Which of 13 crystals that contain nitrogen has a formation energy of -1.116 eV/atom, within 0.050 eV/atom? The formation energy is calculated for one candidate at a time, with rev-vdW-DF2 in Quantum ESPRESSO 7.5.

Earlier calculations provide the mean nearest-neighbour distance. The table shows it for each candidate.

| candidate | structure | mean nearest-neighbour distance (Å) |
|---|---|---|
| InBN2 | P-3m1 | 1.840 |
| ScB3N4 | C2/m | 1.534 |
| Ga4PN3 | P-6m2 | 1.981 |
| P4IN | P3m1 | 2.309 |
| AlBN2 | Pmm2 | 1.541 |
| Ga2InN3 | P6_3/mcm | 1.887 |
| YAlB2N4 | P3m1 | 1.751 |
| AlBN2 | Cmm2 | 1.541 |
| AlB2N3 | P-3m1 | 1.597 |
| AlBN2 | P-6m2 | 1.665 |
| Al2B2AsN3 | Pmm2 | 1.643 |
| B3AsN2 | Cm | 1.566 |
| B6SbN5 | P-6m2 | 1.648 |

Earlier results for crystals that contain nitrogen show that a larger mean nearest-neighbour distance mostly goes with a higher formation energy. We use this to choose. Start with YAlB2N4. The result is -0.440 eV/atom. The result is above the target. We pick a crystal with a smaller mean nearest-neighbour distance. This is ScB3N4, at 1.534 Å. It gives -1.122 eV/atom. This is the crystal we were looking for.